The mean nearest-neighbour distance of AlGa2As2P (P3m1) is to be brought to 2.4207 Å, within 0.0010 Å, by adjusting the biaxial strain in the (0001) plane. Each run is a PBE calculation in the unnamed plane-wave code. Calculations are available at the following settings only: -1, -0.5, 0, +0.5 and +1 %.

A first run at 0 % gives 2.4316 Å.

The search has so far produced a value that is too high. Because stretching a crystal usually moves its atoms apart, it proceeds to −0.5 %, where the result is 2.4262 Å.

A straight line through the last two runs reaches the target at about −1.01 %. The nearest available setting, −1 %, gives 2.4208 Å.

That result lies within the tolerance, and the search is complete.